Which of 15 films that contain cadmium has an ionisation energy of 4.45 eV, within 0.10 eV? You calculate the ionisation energy for one candidate at a time with r2SCAN in the unnamed plane-wave code.

The table below lists the band gap of each candidate, taken from earlier calculations.

```
candidate             crystal structure                     film  band gap (eV)
Cd4HgTe4Se(100)                    Imm2                    9.1 Å          1.592
CsCd4P3(11-20)                     R-3m                    6.5 Å          0.540
MgCd2O3(11-20)                     P3m1                    3.5 Å          2.138
CdCN2(11-20)                       R-3m                    5.3 Å          2.515
Zn2CdHg3Se3S3(10-10)               P31m                   12.4 Å          1.325
Cd3SeS2(11-20)                    P-3m1                    7.7 Å          0.612
CdSnO3(11-20)                       R3c                    5.5 Å          1.454
Mg2CdO3(10-10)                    P-3m1                    5.4 Å          0.321
CdTe(11-20)                    wurtzite                   11.7 Å          1.927
Cd3Hg2SeS4(100)                   I-4m2                    8.3 Å          1.290
Cd3Br2F4(111)                         –  10 Å, Br at the surface          2.685
CdAg2SiS4(100)                    I-42m                    5.5 Å          2.781
BaCd2As2(10-11)                   P-3m1                   13.9 Å          0.739
CdHClO(11-20)                    P6_3mc                    7.3 Å          3.602
ZnCd2S3(100)                         C2                   18.0 Å          2.035
```

The choice follows a trend from earlier results for films that contain cadmium. Where the band gap is larger, the ionisation energy is mostly higher as well.

First you compute CdHClO(11-20) and get 7.44 eV. The result lies above the target. You move to a smaller band gap and pick Cd3Hg2SeS4(100) (1.290 eV), which yields 5.84 eV. Since the value exceeds the target, Mg2CdO3(10-10) comes next, with a smaller band gap of 0.321 eV. It gives 2.68 eV. The last two points suggest, on a straight line, a band gap of roughly 0.864 eV. Among the remaining crystals BaCd2As2(10-11) is closest, at 0.739 eV. Its result is 4.52 eV. That matches the target of 4.45 eV, and the search ends after four runs.